**Biaxial strain in the (001) plane required for a given density of SrSbP (P4/nmm)**

The question is which biaxial strain in the (001) plane brings the density of SrSbP (P4/nmm) to 4.38 g/cm³, within 0.01 g/cm³. It is answered by PBE+D3 calculations carried out with CP2K. Runs are available at 0, +0.8, +1.6 and +2.4 % and at no intermediate or further settings.

The run at 0 % is the first and gives 4.57 g/cm³.

So far the result is too high. From physics, stretching a crystal usually lowers its density. Accordingly, +0.8 % was run next, and it gave 4.50 g/cm³.

A linear estimate from the last two results gives about +2.17 %. The closest setting that can be used is +2.4 %, and it gives 4.38 g/cm³.

This is sufficiently close to the target of 4.38 g/cm³, so the search ends after three runs.